We want to find, among 9 point defects in crystals that contain aluminium, a crystal with a substitution energy of 0.6 eV, allowing 0.1 eV either way. The substitution energy is calculated one candidate after another with SevenNet-0 in SevenNet 0.13.0.

Earlier calculations give the change in volume per atom of each candidate, as listed in the table below.

| candidate | crystal structure | defect | change in volume (%) |
|---|---|---|---|
| Al4CuPt | R-3m | Si-doped, cell of 24 atoms | -0.7 |
| MnAl2FeRh4 | P4/mmm | Co-doped, cell of 32 atoms | -0.6 |
| AlGaB2N4 | P3m1 | C-doped, cell of 32 atoms | 0.9 |
| AlB2N3 | Imm2 | C-doped, cell of 30 atoms | 0.2 |
| Al5GaAs3P3 | Cm | Sb-doped, cell of 24 atoms | 1.6 |
| AlAgO2 | P6_3/mmc | Se-doped, cell of 32 atoms | 5.5 |
| Al4GaP5 | Imm2 | Ge-doped, cell of 30 atoms | 0.1 |
| Al2PN | C222 | Se-doped, +0.8% biaxial strain in the (110) plane, cell of 32 atoms | 0.3 |
| Al4SbP3 | Cm | Ge-doped, cell of 32 atoms | 0.8 |

The search is guided by a trend seen in earlier results for point defects in crystals that contain aluminium. In these, the ones with a larger change in volume per atom mostly have a higher substitution energy as well. The search opens with Ge-doped Al4SbP3, whose substitution energy is 1.3 eV. Since the result is too high, we choose Ge-doped Al4GaP5, whose change in volume per atom of 0.1 % is smaller. The calculation gives 1.3 eV. The value lies above the target, so the next candidate should have a smaller change in volume per atom. We take Si-doped Al4CuPt, with -0.7 %, and obtain 0.4 eV. A linear estimate from the last two points places the target at a change in volume per atom of roughly -0.5 %. We therefore take Co-doped MnAl2FeRh4 (-0.6 %), the nearest of those left, and obtain 0.6 eV. This is the crystal we were looking for, and it took four runs to find it.